The question is at which pressure the lattice parameter a of Al2AsP (R3m) comes to 3.8303 Å, within 0.0060 Å. It is settled by PET-OMAD-S calculations run in UPET. Possible settings: 0, 2, 4 and 8 GPa only.

The first run, at 4 GPa, gives 3.8790 Å. Pressure usually shortens the lattice parameters. With the current value too high, that points to 8 GPa, which gives 3.8285 Å. The search ends with this run, as the result lies within the tolerance. An interpolation between runs puts exactly 3.8303 Å at about 7.86 GPa.